Target: ionisation energy of 7.39 eV (tolerance 0.10 eV). Candidates: 10 films with (110) faces. Method: HSE06@PBE, GPAW, one candidate per run. Structure relaxation was carried out with PBE prior to the calculations reported here. Values of the band gap, known from earlier calculations, are:

| candidate | crystal structure | film | band gap (eV) |
|---|---|---|---|
| YNbO4(110) | C2/c | 4.8 Å | 5.79 |
| ZnGeP2(110) | I-42d | 3.9 Å | 2.04 |
| KCl(110) | CsCl type | 8.1 Å | 5.36 |
| LiBO2(110) | I-42d | 7.4 Å | 7.05 |
| RbAu(110) | CsCl type | 17.8 Å | 0.98 |
| AlAs(110) | zinc blende | 14.2 Å | 1.52 |
| SnC(110) | zinc blende | 9.0 Å, H-capped | 2.48 |
| Cd3TeSe2(110) | – | 13 Å, Te at the surface | 1.54 |
| GaN(110) | zinc blende | 9.6 Å | 2.62 |
| Pb2TeS(110) | P4/mmm | 6.3 Å | 1.31 |

The choice of the next candidate follows a trend seen in earlier results for films with (110) faces: a larger band gap mostly comes with a higher ionisation energy.

1. The search starts with Pb2TeS(110), which gives 4.74 eV.
2. Too low. Next candidate with a larger band gap: YNbO4(110) (5.79 eV), result 7.38 eV.

The result matches 7.39 eV, so this crystal is the one sought. The search ends after two runs.